Here we search for the strain along [001] under uniaxial stress that gives K2PdBr4 (P4/mmm) a volume per atom of 34.005 Å³, with a tolerance of 0.030 Å³, by running SCAN calculations in VASP 6.6.1. Runs are available at 0, +1, +2 and +3 % and at no other settings.

We start at 0 % and get 33.410 Å³.

Our current value is too low. Because stretching a crystal usually gives it more volume, the next run uses +1 %, and the result is 33.615 Å³.

The straight line through our last two points crosses the target near +2.9 %. Running at +3 %, the closest setting, gives 34.015 Å³.

This is within the tolerance of the target, so the search ends here after three runs.